We looked among 9 crystals that contain magnesium for one whose density came to 2.63 g/cm³, within 0.10 g/cm³, calculating one candidate after another with LDA in VASP 6.6.1. The known mean atomic mass of the candidates is shown in the following table.

| candidate | structure | mean atomic mass (u) |
|---|---|---|
| BaMgAsF | P4/nmm | 63.89 |
| MgZn2O3 | P-3m1 | 33.84 |
| YMg3 | Fm-3m | 40.46 |
| Mg2Zn | P6_3/mmc | 38.00 |
| MgSi | P4/mmm | 26.20 |
| CaMg | CsCl type | 32.19 |
| SrMg | CsCl type | 55.96 |
| MgB2 | P6/mmm | 15.31 |
| CsMgBiO3 | R3m | 69.03 |

For crystals that contain magnesium, earlier results suggested that a higher mean atomic mass usually meant a higher density, so the search followed that lead.

The first candidate was BaMgAsF, with a density of 4.85 g/cm³. The value was too high, pointing to a lower mean atomic mass. The next candidate, Mg2Zn with 38.00 u, gave 3.43 g/cm³. The last two points, on a straight line, placed the target at a mean atomic mass of about 23.41 u. Among those left, MgSi with 26.20 u came closest. Its result was 2.66 g/cm³. With that result, the search had found its crystal after three runs.